The aim is to find the biaxial strain in the (0001) plane at which Ca7La (P-6m2) has a density of 2.148 g/cm³ within 0.004 g/cm³, using SevenNet-0 calculations in SevenNet 0.13.0. Runs are available only at -3, -2, -1 and 0 %.

A first calculation at -3 % yields 2.177 g/cm³.

The result so far is too high. Since stretching a crystal usually lowers its density, the next run uses -1 %, which gives 2.119 g/cm³.

A linear estimate from the last two runs puts the target near -2.0 %. The closest setting available is -2 %, and it yields 2.148 g/cm³.

Result: -2 %, with 2.148 g/cm³, meets the target of 2.148 g/cm³.